Tuning the Fermi velocity of ScCu2 (I4/mmm) through the pressure

We searched for the pressure that gave ScCu2 (I4/mmm) a Fermi velocity of 5.17 ×10⁵ m/s, within 0.01 ×10⁵ m/s. The calculations used LDA in Quantum ESPRESSO 7.5. The crystal structures had been relaxed with PBEsol before these calculations. The answer had to come from runs at 0, 5, 10 and 15 GPa. Those were the only settings allowed.

At 0 GPa, the first run gave 4.97 ×10⁵ m/s.

The first run sat at the edge of the available settings, and its value came out too low. That left one side to search. 5 GPa came next and gave 5.04 ×10⁵ m/s.

The linear estimate from the last two runs was about 14.3 GPa. The nearest setting we could use was 15 GPa. There the value was 5.17 ×10⁵ m/s.

This lay within the tolerance of the target, so we stopped.